Debye temperature among crystals that contain aluminium

Among 12 crystals that contain aluminium, one is sought whose Debye temperature equals 443.53 K to within 20.00 K. Candidates are calculated in turn with PET-OMAD-S+D3(BJ), using UPET.

The table below gives, for each candidate, the mean nearest-neighbour distance obtained in earlier calculations.

| candidate | mean nearest-neighbour distance (Å) |
|---|---|
| Al5AsP4 (I-4) | 2.356 |
| Al3GaIn2Sb2As4 (C2) | 2.508 |
| Y2Al3In3N8 (R-3m) | 2.195 |
| Al3AsPN (P3m1) | 2.131 |
| AlGa3BiAs3 (Amm2) | 2.461 |
| Y2Al2Ga3N7 (R3m) | 2.142 |
| AlSb (wurtzite) | 2.632 |
| Al3InSb2As2 (C2) | 2.510 |
| Sc2AlGa2N5 (R3m) | 2.116 |
| ScAl4GaN6 (Cm) | 1.898 |
| YAl4GaN6 (Cm) | 1.908 |
| Al4AsP3 (Amm2) | 2.358 |

The choice follows a trend seen in earlier results for crystals that contain aluminium, in which a larger mean nearest-neighbour distance mostly goes with a lower Debye temperature. AlSb is calculated first and gives 273.21 K. The value lies below the target. The search therefore turns to Al4AsP3, whose mean nearest-neighbour distance of 2.358 Å is smaller, and obtains 460.54 K. The search thus ends with this crystal, whose value matches the target of 443.53 K within the tolerance.